Screening crystals of space group C2/m for one particular density of states near the Fermi level

Which of 10 crystals of space group C2/m has a density of states near the Fermi level of 0.380 states/eV per atom, within 0.020 states/eV per atom? The density of states near the Fermi level is calculated with PBEsol in GPAW 26.7.0, one candidate at a time. The geometries used here were relaxed in advance with r2SCAN. Before any calculation, the mean atomic mass of every candidate is at hand:

| candidate | mean atomic mass (u) |
|---|---|
| WP2 | 81.93 |
| Nb2S5 | 49.44 |
| Ta3Mo4 | 132.38 |
| Ta4VC5 | 83.48 |
| Ti3Mo4 | 75.34 |
| Nb3Mo4 | 94.65 |
| Zn5Te3Se2 | 86.76 |
| Ge3C | 57.48 |
| Al6Cu2Rh | 43.54 |
| AlCu | 45.26 |

Among crystals of space group C2/m, a higher mean atomic mass usually goes with a higher density of states near the Fermi level. The search uses this as a guide.

1. First up is Nb3Mo4, with a result of 0.536 states/eV per atom.
2. That is too high, so the next candidate should have a lower mean atomic mass. The choice is WP2, whose mean atomic mass is 81.93 u. It gives 0.287 states/eV per atom.
3. Following a straight line through the last two points leads to a mean atomic mass of about 86.68 u. Among the remaining crystals, Zn5Te3Se2 is closest, at 86.76 u. It yields 0.390 states/eV per atom.

It lies within the tolerance, so this is the crystal that was sought. The search took three runs.